Here the share of Sn replaced by Hf is varied until the calculated density of CaSnO3 (Pnma) lies within 0.08 g/cm³ of 5.83 g/cm³. All runs use SevenNet-l3i5+D3(BJ) in SevenNet. The available settings are 0, 25, 50, 75 and 100 %, and runs at any other setting are not possible.

At 0 %, the starting point, the result is 5.45 g/cm³. With the starting setting at the edge of what is available and its result below the target, the search can only proceed in one direction. It moves to 50 %, where the calculation returns 6.21 g/cm³. A linear estimate based on the last two runs gives about 25 %, and the run at the nearest available setting, 25 %, results in 5.83 g/cm³. With this, the target of 5.83 g/cm³ is met within the tolerance, and no further runs are needed.